In this exercise we search among 8 crystals of space group P4/mmm for one whose density of states near the Fermi level is 0.287 states/eV per atom within 0.010 states/eV per atom. Each candidate is calculated in turn with PBEsol+D3(BJ) in GPAW. We start from structures that had already been relaxed with r2SCAN.

Each candidate is listed below together with its mean atomic mass, which is known beforehand.

```
candidate	mean atomic mass (u)
MgZnCu6	58.9
CaSnBi2	144.2
AuSn	157.8
Cd2Cu2N	73.2
NaLaPb2O6	67.2
InAu	155.9
BiSb	165.4
CaSnPb2	143.3
```

Earlier results give a useful hint here. For crystals of space group P4/mmm, a higher mean atomic mass mostly goes together with a higher density of states near the Fermi level, so we can use the mean atomic mass of each candidate to guide the choice.

1. We start with Cd2Cu2N, for which the calculation gives 0.369 states/eV per atom.
2. We are above the target and therefore move to a lower mean atomic mass. For MgZnCu6, at 58.9 u, we find 0.289 states/eV per atom.

MgZnCu6 meets the target with 0.289 states/eV per atom, after two runs.